Screening crystals of space group Cm that contain oxygen for a given effective hole mass

We search 13 crystals of space group Cm that contain oxygen for an effective hole mass of 0.517 mₑ, within 0.100 mₑ. Each candidate is calculated in turn with PBE in VASP 6.6.1. The table below gives the minimum direct gap of every candidate. These values come from earlier calculations.

```json
[
  {"candidate": "GeSn5O6", "minimum direct gap (eV)": 1.2},
  {"candidate": "Lu4Se3O3", "minimum direct gap (eV)": 1.8},
  {"candidate": "Ti2SnPb3O9", "minimum direct gap (eV)": 2.2},
  {"candidate": "LiZrTiBiO6", "minimum direct gap (eV)": 3.2},
  {"candidate": "ZrSiN2O", "minimum direct gap (eV)": 2.8},
  {"candidate": "CdSn5O6", "minimum direct gap (eV)": 1.3},
  {"candidate": "La2LuAlO6", "minimum direct gap (eV)": 3.4},
  {"candidate": "Zn5CdO6", "minimum direct gap (eV)": 0.4},
  {"candidate": "Y4S5O", "minimum direct gap (eV)": 2.3},
  {"candidate": "LuIn3O6", "minimum direct gap (eV)": 1.6},
  {"candidate": "RbLaZrHfO6", "minimum direct gap (eV)": 3.5},
  {"candidate": "Lu4Te3O3", "minimum direct gap (eV)": 1.0},
  {"candidate": "Sc2HfGeO7", "minimum direct gap (eV)": 4.4}
]
```

Earlier results for crystals of space group Cm that contain oxygen show that those with a larger minimum direct gap mostly have a larger effective hole mass. This guides the choice of candidate.

LiZrTiBiO6 is calculated first. It gives 1.864 mₑ.

The value exceeds the target. A smaller minimum direct gap is called for. Lu4Se3O3 has 1.8 eV and gives 0.463 mₑ.

This crystal meets the target of 0.517 mₑ. No more candidates need testing.